Using PBEsol in VASP, we calculated the mean nearest-neighbour distance for one candidate at a time in order to find which of 16 crystals of space group R3m reaches 2.763 Å within 0.020 Å. The mean atomic mass, which is already known for every candidate, is listed below.

| candidate | mean atomic mass (u) |
|---|---|
| NaAsNF | 32.7 |
| NiAgPBr | 69.4 |
| MgCu3HgS5 | 57.6 |
| AlGa3InAs5 | 72.6 |
| Si6GeSn3 | 59.7 |
| Zn4SnO5 | 46.0 |
| CsNO3 | 39.0 |
| ZnCdSe2 | 83.9 |
| In4CdAs4S | 90.3 |
| Al2In5Sb2N5 | 67.3 |
| AlB3Sb3As | 62.5 |
| Al2In5Sb2P5 | 73.3 |
| PtGe4Te2Se3 | 97.8 |
| Al2In5Sb2As5 | 89.0 |
| B4SbAs2P | 43.2 |
| MnZn4Se5 | 71.1 |

Among crystals of space group R3m, earlier results show that a higher mean atomic mass generally goes with a larger mean nearest-neighbour distance. This trend guided the choice of candidates.

1. In4CdAs4S was calculated first, with a mean nearest-neighbour distance of 2.593 Å.
2. Since the value was too low, PtGe4Te2Se3 was calculated next, its mean atomic mass of 97.8 u being higher. The result was 2.761 Å.

This crystal thus satisfies the target of 2.763 Å and concludes the search.